Thickness of a film with (001) faces that gives Rh (fcc) the wanted density of states near the Fermi level

The workflow varies the thickness of a film with (001) faces for Rh (fcc). It stops when the calculated density of states near the Fermi level is within 0.04 states/eV per atom of 2.25 states/eV per atom. All runs use PBEsol in GPAW. Runs are possible only at the following settings: 3.8, 9.5, 15.2 and 20.9 Å.

Run one uses 9.5 Å. It yields 1.50 states/eV per atom. The value is too low. One run is not enough to know which way to go. A second run at 20.9 Å provides this. It gives 1.37 states/eV per atom. The value moved further from the target. The setting is changed in the other direction, to 3.8 Å. There the value is 2.25 states/eV per atom. The result is close enough to the target. The search finishes after three runs.